**Finding the strain along [110] under uniaxial stress that gives LiZnAs (half-Heusler) the wanted volume per atom**

Task: find the strain along [110] under uniaxial stress at which the volume per atom of LiZnAs (half-Heusler) reaches 16.97 Å³, within 0.02 Å³. Each trial is a WC calculation in GPAW 26.7.0. The settings that can be run are -2, -1, 0, +1 and +2 %, and nothing in between.

We start at 0 % and obtain 17.07 Å³. So far the result is too high, and it is known that stretching a crystal usually gives it more volume. The search therefore continues with -2 % and obtains 16.87 Å³.

Next, a linear estimate from the last two runs gives about -1.0 %, so the run is made at -1 %. It gives 16.97 Å³. The target of 16.97 Å³ is now met within the tolerance, and the search is complete.

The table below lists every run described above, in the order in which they were made.

```
strain (%)  volume per atom (Å³)
0                          17.07
-2                         16.87
-1                         16.97
```